Among 8 crystals that contain gallium, we look for a minimum direct gap of 2.378 eV, allowing 0.080 eV. Candidates are calculated one after another with revPBE+D3(BJ) in Quantum ESPRESSO 7.5. All structures had been relaxed with PBE before these calculations.

The table below gives the known mean atomic mass of every candidate.

```
candidate           mean atomic mass (u)
GaAlAs2 (P-4m2)                     61.6
GaAlN2 (P-4m2)                      31.2
AlGa6As5P2 (Cm)                     63.0
GaAlP2 (R3m)                        39.7
GaAlAs2 (R3m)                       61.6
Ga2O3 (R-3c)                        37.5
GaBiO4 (P3_121)                     57.1
CaGa2Si2O8 (P-3c1)                  28.0
```

We are guided by a trend from earlier results for crystals that contain gallium: a higher mean atomic mass mostly comes with a smaller minimum direct gap.

We start with GaAlAs2 (R3m), which gives 0.754 eV.

The result is below the target. Next is GaAlP2, with a lower mean atomic mass of 39.7 u, giving 1.832 eV.

A straight line through the last two results puts the target at a mean atomic mass of about 28.6 u. The closest remaining candidate is CaGa2Si2O8 (28.0 u), which gives 4.032 eV.

Drawing a straight line through the latest two results gives a mean atomic mass of about 36.8 u. We calculate Ga2O3 (37.5 u) and obtain 2.718 eV.

The search ends without a hit. Going by the results so far and the rule we followed, the mean atomic mass of the wanted crystal should lie between 37.5 u and 39.7 u. None of the untried candidates meets this. For reference, the nearest result was 2.718 eV, for Ga2O3.